## Choice of share of Ga replaced by Al to reach a specified mean nearest-neighbour distance for Ga8SbP7 (Cm)

The question addressed here is which share of Ga replaced by Al gives Ga8SbP7 (Cm) a mean nearest-neighbour distance of 2.421 Å, to within 0.007 Å. Runs are carried out with GFN1-xTB in tblite 0.8.0. The available runs are restricted to 0, 12.5, 62.5, 75 and 100 %.

The search begins at 12.5 %, where the value is 2.436 Å.

Too high so far. A second run, needed to establish the direction, is made at 62.5 % and returns 2.401 Å. Linear interpolation between the results for 12.5 % and 62.5 % reaches the target of 2.421 Å at about 34 %, which is not an available setting. Neither neighbour lies within tolerance, and the nearer result is that of 12.5 %, at 2.436 Å.